Here the question is which of 11 crystals of four elements has a maximum zone-centre phonon frequency without LO shift of 1162 cm⁻¹, within 20 cm⁻¹. To answer it, I calculate the maximum zone-centre phonon frequency without LO shift with MACE-MPA-0 in MACE, one crystal at a time. The table shows the mean nearest-neighbour distance of the candidates, taken from earlier calculations.

```
candidate  structure  mean nearest-neighbour distance (Å)
LuSc2InN4       P2/m                               2.2743
NaLiTa2S6       Cmmm                               2.5212
Sc2TiPbO6     Pmn2_1                               2.0458
Hf2TiTaO8         Pm                               2.0140
Sr2ZrRuO6     P4/mmm                               2.1818
Ca2TaFeO6     P4/mmm                               2.0996
TiTaNbIr9       P4mm                               2.7582
NiWPb2O6        I4/m                               2.1133
ScIn2B3N6       P31m                               1.7018
AlIn2Sb2N       P3m1                               2.3954
SnPbB2O6         R-3                               1.5766
```

For crystals of four elements, earlier results suggest that the maximum zone-centre phonon frequency without LO shift is mostly lower where the mean nearest-neighbour distance is larger. I let this guide the search. I begin the search with Sr2ZrRuO6 and obtain a maximum zone-centre phonon frequency without LO shift of 713 cm⁻¹. That is too low, so I turn to a crystal with a smaller mean nearest-neighbour distance: SnPbB2O6, whose mean nearest-neighbour distance is 1.5766 Å. It gives 1157 cm⁻¹. This is the crystal I was looking for, so the search ends here.